Our target is a formation energy of -0.70 eV/atom, with a tolerance of 0.09 eV/atom, somewhere among 9 crystals of space group P4mm that contain oxygen. We calculate the candidates one by one with AM05 in SIESTA 5.4.2.

The table below lists the volume per atom of every candidate, as known from earlier calculations.

| candidate | volume per atom (Å³) |
|---|---|
| Ba2ZrTiO6 | 13.83 |
| CaTiO3 | 11.58 |
| CoSbO3 | 11.06 |
| TiSnO3 | 13.15 |
| CoBiO3 | 11.27 |
| TiPbSeO2 | 17.73 |
| CoAsO3 | 10.42 |
| BaTiO3 | 12.83 |
| TiPbSO2 | 16.66 |

For crystals of space group P4mm that contain oxygen, earlier results suggest that the formation energy is mostly lower when the volume per atom is larger. The choice of candidates follows this trend.

First up is TiPbSO2, with a result of -1.90 eV/atom. Too low, so we choose a smaller volume per atom. The next candidate is Ba2ZrTiO6 (13.83 Å³), which gives -3.35 eV/atom. The result for Ba2ZrTiO6 moved away from the target, against the rule of thumb, so the volume per atom is not all that counts. The search goes on. Since the value is too low, we pick CoSbO3, whose volume per atom is smaller at 11.06 Å³. The calculation gives -0.95 eV/atom. Drawing a straight line through the last two results, we expect the target near a volume per atom of 10.77 Å³. The closest remaining candidate is CoAsO3 at 10.42 Å³, which gives -0.72 eV/atom. This is the crystal the search was looking for.